The question was which of 12 crystals of space group Cm that contain sulfur has an effective hole mass of 0.96 mₑ, to within 0.03 mₑ. I calculated the effective hole mass for one candidate at a time with r2SCAN in VASP. The candidates' band gaps, from calculations done earlier, are set out in this table:

| candidate | band gap (eV) |
|---|---|
| CaMg2CdS4 | 3.03 |
| Zn4TeSeS2 | 1.43 |
| Mg2Cd4Te5S | 1.57 |
| Cd6Te3Se2S | 0.94 |
| MgZnS2 | 3.44 |
| ZnCd5Se5S | 1.14 |
| Ge2Bi2S5 | 0.73 |
| Cd2HgSeS2 | 0.70 |
| MgZn4HgSe2S4 | 1.53 |
| Zn2Cd9HgS12 | 1.50 |
| Mg3CdS4 | 3.21 |
| Cd3HgSe2S2 | 0.76 |

Within crystals of space group Cm that contain sulfur, earlier results point to a larger effective hole mass for those with a larger band gap in most cases, so I used that as a guide.

For Zn4TeSeS2, the first candidate, the effective hole mass came out as 0.36 mₑ. That is too low, so the next candidate had a larger band gap: Mg3CdS4, at 3.21 eV. It gave 0.97 mₑ. This crystal fits the target, so no further candidates needed checking.